The goal is a density of states near the Fermi level of 0.649 states/eV per atom, with a tolerance of 0.020 states/eV per atom. We go through 8 films that contain niobium one at a time and calculate the density of states near the Fermi level with PBEsol in GPAW. The following table lists the mean nearest-neighbour distance for each candidate, taken from earlier calculations.

\begin{tabular}{lrrr}
\hline
candidate & crystal structure & film & mean nearest-neighbour distance (Å) \\
\hline
NbS2(001) & rutile & 4.9 Å & 2.362 \\
ScNbSiGe(010) & Pmc2\_1 & 10.4 Å & 2.560 \\
TiNbSi3Ge(100) & C2 & 8.4 Å & 2.566 \\
NbReGe4(100) & C2/m & 4.1 Å & 2.643 \\
Nb2CN(10-10) & P-3m1 & 10.4 Å & 2.153 \\
Nb2MoSi6(001) & C222 & 6.5 Å & 2.553 \\
NbC(110) & zinc blende & 8.5 Å & 2.028 \\
TaNbC2(11-20) & P-6m2 & 5.5 Å & 2.073 \\
\hline
\end{tabular}

The search draws on earlier results for films that contain niobium, which show that a larger mean nearest-neighbour distance mostly comes with a higher density of states near the Fermi level. For the first candidate, Nb2MoSi6(001), the calculation yields a density of states near the Fermi level of 0.943 states/eV per atom. Since the value is too high, the next choice is Nb2CN(10-10), with a smaller mean nearest-neighbour distance of 2.153 Å. The calculation returns 0.388 states/eV per atom. A linear estimate from the last two results points to a mean nearest-neighbour distance near 2.341 Å. The closest remaining candidate is NbS2(001), at 2.362 Å, and it yields 0.488 states/eV per atom. The search closes without a result after three runs. To reach 0.649 states/eV per atom, the crystal needs mean nearest-neighbour distance between 2.362 Å and 2.553 Å, according to the results so far and the search rule. The untried candidates all fall outside that range. Of the computed crystals, NbS2(001) gives the closest value, 0.488 states/eV per atom.